## Finding the thickness of a film with (100) faces that gives Al4N3F3 (C2) a chosen minimum direct gap

The task is to find the thickness of a film with (100) faces at which Al4N3F3 (C2) has a minimum direct gap of 1.72 eV, within 0.03 eV. Calculations with PBEsol, run in CP2K, provide the answer. The available runs cover 4.1, 8.1, 12.2 and 16.2 Å and nothing in between.

At 4.1 Å, the first calculation yields 0.59 eV. The search began at one boundary of the settings, where the value proved too low. Moving to the only side left, it tries 8.1 Å and finds 1.51 eV. Since the last step helped but fell short, the next run is at 16.2 Å, further in the same direction. It returns 1.72 eV. This result falls inside the tolerance, and the search stops here.